The task is to find, among 10 films that contain bromine, a crystal whose ionisation energy is 5.9 eV to within 0.1 eV. Each candidate is calculated in turn with LDA, using VASP. The table below lists the band gap of every candidate, taken from earlier calculations.

| candidate | crystal structure | film | band gap (eV) |
|---|---|---|---|
| Li5Br2Cl3(11-20) | R-3m | 7.2 Å | 4.598 |
| TiBrCl(101) | P4/nmm | 10.8 Å | 0.264 |
| K2BrCl(11-20) | R-3m | 4.4 Å | 4.280 |
| BaSrCuBrO2(11-20) | R3m | 8.2 Å | 1.547 |
| CsPbBr3(100) | I4/mcm | 4.0 Å | 1.702 |
| Na4Br2O(001) | I4/mmm | 14.5 Å | 2.149 |
| MgSn2Br6(10-10) | P-31m | 6.1 Å | 2.228 |
| Si3Br(0001) | – | 10 Å, H-capped, Br at the surface | 0.534 |
| RbBr(110) | CsCl type | 11.2 Å | 3.689 |
| Cs2TiIBrCl4(100) | I4mm | 11.1 Å | 1.297 |

For films that contain bromine, earlier results suggest that a larger band gap mostly goes with a higher ionisation energy. This trend helps us decide which candidate to try next.

1. The calculation for MgSn2Br6(10-10), our first candidate, yields 6.2 eV.
2. Because the value is above the target, we look for a smaller band gap and take CsPbBr3(100) (1.702 eV). Its result is 5.9 eV.

That makes this crystal the one sought, and no further candidates need to be checked.